## Search over isotropic strain for a chosen width of the top valence band of BiVO4 (I4_1/a)

The question is which isotropic strain brings the width of the top valence band of BiVO4 (I4_1/a) to 0.88 eV, within 0.02 eV. Each run uses r2SCAN in the unnamed code. Runs can be made at 0, +1.48, +5.16 and +5.34 % and at no other settings.

Starting at +5.34 % gives 0.38 eV. The first run sat at the edge of the settings and fell short. Only one side is left to try. +5.16 % comes next and yields 0.39 eV.

Going further in the same direction, to +1.48 %, gives 0.69 eV. A straight line through the last two runs reaches the target at about -0.85 %. The nearest available setting, 0 %, gives 0.87 eV. This is within tolerance of the target, 0.88 eV, and the search ends after four runs.